At which strain along [001] under uniaxial stress does the birefringence of BaTiO3 (P4mm) reach -0.205, within 0.002? We answer this with PBE calculations in Quantum ESPRESSO. Only the settings -3, -2, -1 and 0 % are available, so the search is limited to these values.

Run one is at 0 %. It gives -0.217.

The value from the first run, made at the extreme setting, is too low. With only one direction left, we take -1 % next. The result is -0.205. This is within the tolerance, so the search ends here.